At which biaxial strain in the (001) plane does the density of Ba2YNbO6 (Fm-3m) come to 6.04 g/cm³, within 0.01 g/cm³? We answer this with calculations using PBE in GPAW. Runs are possible only at -0.75, 0, +0.75 and +1.5 %, and the search therefore stays within this set.

The first run, at 0 %, gives 5.97 g/cm³. The current value is too low. Since stretching a crystal usually lowers its density, the search moves to -0.75 %, which gives 6.04 g/cm³. The result meets the target of 6.04 g/cm³ within the tolerance, so the search stops here.